Using the unnamed code with PBE, we vary the thickness of a film with (110) faces for ZnSe (zinc blende) until its electron affinity comes to 3.8 eV, within 0.1 eV. Calculations can be done at 6.1, 10.1, 14.2 and 18.3 Å only, which sets the resolution of the answer.

The first run, at 10.1 Å, gives 4.0 eV. This is too high, and one run does not show which way to go. A second run at 6.1 Å gives 3.8 eV. That meets the target of 3.8 eV within the tolerance. The search ends after two runs.